Which of 8 crystals of space group P3m1 has an effective electron mass of 0.34 mₑ, within 0.01 mₑ? To answer this, we calculated the effective electron mass of the candidates one at a time, with TPSS in VASP.

Earlier calculations have already given the band gap for every candidate, and these values are collected in the following table.

```
candidate   band gap (eV)
HfSiC2               1.18
Cs3SbAsBr9           2.22
Cs3SbAsI9            1.72
InBN2                0.63
Al3As2P              1.46
Cs3SbAsCl9           2.65
MgPb2Se2S            0.40
GaBPN                0.49
```

Among crystals of space group P3m1, a larger band gap has generally gone together with a larger effective electron mass in earlier results, so the search was steered accordingly.

Our starting point was Cs3SbAsBr9, for which the calculation gave 0.51 mₑ. With the value above the target, we moved to Al3As2P, whose band gap of 1.46 eV is smaller, and found 0.32 mₑ. Following a straight line through the previous two results, we looked for a band gap near 1.54 eV. The best match left was Cs3SbAsI9, with 1.72 eV, and it gave 0.34 mₑ. The search therefore stopped with this crystal as the one being looked for.